Here the task is to tune the thickness of a film with (11-20) faces until the mean nearest-neighbour distance of NiCuRu2 (R-3m) is 2.4772 Å, within 0.0020 Å. The runs are done with PET-OMat-S in UPET. The available runs cover 3.9, 5.2, 6.5 and 7.8 Å, and no other settings.

Starting at 3.9 Å, we obtain 2.4545 Å. Our first run sat at the end of the range of settings, and its value came out too low. Only settings on one side remain, so we try 6.5 Å next, which gives 2.4974 Å. With the target bracketed by 3.9 Å and 6.5 Å, the next setting is 5.2 Å. It gives 2.4772 Å. This is within the tolerance, so the search ends here.